**Matching a wanted band gap among crystals that contain sulfur**

Among 10 crystals that contain sulfur, we look for one with a band gap of 3.3 eV, within 0.2 eV. The band gap is calculated with MN15 in VASP 6.6.1 for one candidate after another. We did not relax the structures with the same method: that step had already been done with r2SCAN.

The following table gives the mean atomic mass of all candidates, known before the search begins.

```
candidate	structure	mean atomic mass (u)
Mg2SeS	R-3m	40
BaSO4	Cmcm	39
Zn2GaCuS4	I-42m	49
Zn2AlCuS4	I-42m	44
CdSO4	Cmcm	35
CaSO4	Cmcm	23
TiS2	Fd-3m	37
Sn4S7O	R3m	60
SnSO	Imma	56
Mg2SeS	I-42d	40
```

Among crystals that contain sulfur, a higher mean atomic mass has mostly gone together with a smaller band gap in earlier results, and this guides our choice. The search opens with BaSO4. Its band gap is 8.8 eV. This is too high, so we turn to a crystal with a higher mean atomic mass: Sn4S7O, whose mean atomic mass is 60 u. It gives 3.2 eV. That is close enough to the target of 3.3 eV, so this crystal is our answer.